Looking for the strain along [110] under uniaxial stress that gives BaCaTi2O6 (P4/mmm) a transverse strain of 0.20 % (within 0.04 %). Using PBE in VASP 6.6.1. We can compute at -1.6, -0.8, +0.8 and +1.6 % and at no other settings.

Initial setting −1.6 %. Got 0.39 %.

Value too high at this point. A crystal that is stretched in one direction usually shrinks across it, so we try +0.8 % next. The run gives −0.19 %.

By a straight line through the last two points, the target lies at about −0.81 %. The run at −0.8 %, the closest setting available, gives 0.19 %.

This is within the tolerance of the target. The search ends.